### Tuning the mean nearest-neighbour distance of AlGaPN (Pmm2) by strain along [100] under uniaxial stress

We want the strain along [100] under uniaxial stress that brings the mean nearest-neighbour distance of AlGaPN (Pmm2) to 2.056 Å, give or take 0.001 Å. Calculations with PBEsol, run in VASP, are used to find it. We can run at -1.5, -0.75, 0, +0.75 and +1.5 % and at no other settings.

The first run, at 0 %, gives 2.063 Å. Current result too high. Physically, stretching a crystal usually moves its atoms apart. That points towards -0.75 %, which returns 2.059 Å. On a straight line through the last two results, the target would lie at about -1.31 %. The nearest setting to hand is -1.5 %. It gives 2.056 Å. That is within the tolerance of the target, so the search stops here after three runs.